A search among crystals that contain tungsten for a crystal with a given volume per atom

The question is which of 16 crystals that contain tungsten has a volume per atom of 10.7 Å³, within 0.5 Å³. We calculate the volume per atom for one candidate at a time, with PET-OMat-S in UPET.

The following table gives the known mean atomic mass of the candidates.

```json
[
  {"candidate": "HfWSi", "structure": "Ima2", "mean atomic mass (u)": 130.14},
  {"candidate": "Li2WSnO6", "structure": "R3", "mean atomic mass (u)": 41.24},
  {"candidate": "TiAl3Co3W", "structure": "P-4m2", "mean atomic mass (u)": 61.18},
  {"candidate": "Zr3Al2W3C4", "structure": "P3m1", "mean atomic mass (u)": 77.27},
  {"candidate": "CrWB2", "structure": "Amm2", "mean atomic mass (u)": 64.36},
  {"candidate": "RuWO5", "structure": "I4mm", "mean atomic mass (u)": 52.13},
  {"candidate": "Hf2W3Si10", "structure": "C2/m", "mean atomic mass (u)": 79.29},
  {"candidate": "CrWB8", "structure": "C2/m", "mean atomic mass (u)": 32.23},
  {"candidate": "Ca2CoWO6", "structure": "Fm-3m", "mean atomic mass (u)": 41.89},
  {"candidate": "Ru3WO8", "structure": "P2/m", "mean atomic mass (u)": 51.25},
  {"candidate": "Pt2WSnS8", "structure": "C2/m", "mean atomic mass (u)": 79.10},
  {"candidate": "LaWAs3", "structure": "R-3c", "mean atomic mass (u)": 109.50},
  {"candidate": "Nb3WO8", "structure": "Cmmm", "mean atomic mass (u)": 49.21},
  {"candidate": "TiWN", "structure": "P3m1", "mean atomic mass (u)": 81.90},
  {"candidate": "InCuW2O8", "structure": "C2/c", "mean atomic mass (u)": 56.17},
  {"candidate": "TiTa2CrW2", "structure": "C2/m", "mean atomic mass (u)": 138.24}
]
```

The choice is guided by earlier results for crystals that contain tungsten. In those, crystals with a higher mean atomic mass mostly show a larger volume per atom.

1. The first calculation, for Zr3Al2W3C4, gives 13.9 Å³.
2. The result is above the target. We therefore choose a candidate with a lower mean atomic mass, namely RuWO5 (52.13 u), and obtain 17.5 Å³.
3. RuWO5 does not follow the rule of thumb: its result lies further from the target. This shows that the mean atomic mass is not all that matters. The search continues. We are above the target and go to a lower mean atomic mass: the calculation for CrWB8, with a mean atomic mass of 32.23 u, yields 8.1 Å³.
4. Linear estimate from the last two points: a mean atomic mass of about 37.73 u. The closest remaining candidate is Li2WSnO6, at 41.24 u, and it yields 10.9 Å³.

This value matches the target of 10.7 Å³, so the crystal is the one sought, and we stop here.